Screening films with (110) faces for a target electron affinity

This search goes through 12 films with (110) faces to find one with an electron affinity of 2.005 eV within 0.100 eV. The calculations use PBE in GPAW, one crystal at a time. The following table lists the mean nearest-neighbour distance of each candidate, taken from earlier calculations.

```
candidate     crystal structure    film  mean nearest-neighbour distance (Å)
InN(110)            zinc blende   3.6 Å                               2.0661
ZnGeAs2(110)              I-42d  10.2 Å                               2.4490
Na2S(110)          antifluorite  13.9 Å                               2.7928
LiInTe2(110)              I-42d   4.6 Å                               2.8302
CdSe(110)           zinc blende   6.6 Å                               2.6261
ScAlN2(110)              P4/mmm   8.7 Å                               2.0805
CuCl(110)           zinc blende   9.6 Å                               2.2924
BAs(110)            zinc blende  15.3 Å                               2.0625
PbSe(110)             rock salt  17.6 Å                               2.9203
CsI(110)              CsCl type  16.5 Å                               3.9993
CdO(110)            zinc blende   9.1 Å                               2.1621
SrS(110)              rock salt  16.9 Å                               2.9597
```

Among films with (110) faces, a larger mean nearest-neighbour distance has mostly gone together with a smaller electron affinity in earlier results. The search uses this as a guide. For CuCl(110), the first crystal calculated, the result is 4.141 eV. That is above the target, so we choose SrS(110), whose mean nearest-neighbour distance of 2.9597 Å is larger. It gives 1.988 eV. SrS(110) meets the target with 1.988 eV.